## Selecting from crystals of space group P4/nmm that contain fluorine on the basis of minimum direct gap

To find which of 8 crystals of space group P4/nmm that contain fluorine reaches a minimum direct gap of 3.99 eV within 0.20 eV, calculations with vdW-DF-cx in SIESTA 5.4.2 are made candidate by candidate. The table below summarises the volume per atom of the candidates, known from earlier calculations.

```
candidate  volume per atom (Å³)
BaSrF4                    17.94
SrCaF4                    14.94
BaCdAsF                   22.88
BaMgAsF                   23.06
SrMgF4                    13.33
PbIF                      26.07
SrCdF4                    14.71
BaZnAsF                   20.99
```

Since earlier results for crystals of space group P4/nmm that contain fluorine show a larger volume per atom mostly going with a smaller minimum direct gap, the candidates are chosen accordingly. To begin with, BaZnAsF is calculated and yields 0.38 eV. Next, because the value is too low, comes SrCdF4, whose volume per atom of 14.71 Å³ is smaller. Its result is 3.90 eV. The crystal thus meets the target within the tolerance, and the search ended.